Our goal is to find, among 12 crystals that contain zinc, a crystal with a formation energy of -2.56 eV/atom, to within 0.02 eV/atom. The formation energy is calculated with SevenNet-0+D3(BJ) in SevenNet, one candidate at a time.

We start from what earlier calculations tell us about the mean nearest-neighbour distance of each candidate:

```
candidate	mean nearest-neighbour distance (Å)
Zn2Cd3Sn3O8 (C2)	2.0691
ZnGaTlO4 (R3m)	2.0220
MgZn5O6 (C2)	1.9831
ZnCd2Te3 (Imm2)	2.7024
MgZnSi2O6 (R3)	1.8146
ZnCd5O6 (P31m)	2.1149
MgZn2Cd3O6 (C2)	2.0510
ZnCdO2 (P3m1)	2.0576
Zn3CdO4 (Cm)	2.0133
Mg2Zn3Cd2O7 (R3m)	2.0072
MgZnCdO3 (Cm)	2.0195
ZnCdCl4 (P2/m)	2.5045
```

To choose the next candidate, we lean on earlier results for crystals that contain zinc, which show that those with a larger mean nearest-neighbour distance mostly have a higher formation energy. First up is ZnCdO2, with a formation energy of -1.22 eV/atom. The result exceeds the target. The next choice, MgZn5O6, has a smaller mean nearest-neighbour distance of 1.9831 Å and gives -1.68 eV/atom. A straight line through the last two results puts the target at a mean nearest-neighbour distance of about 1.8406 Å. Of the crystals left, MgZnSi2O6 comes closest with 1.8146 Å, and it gives -2.55 eV/atom. This is the one, so we stop the search here.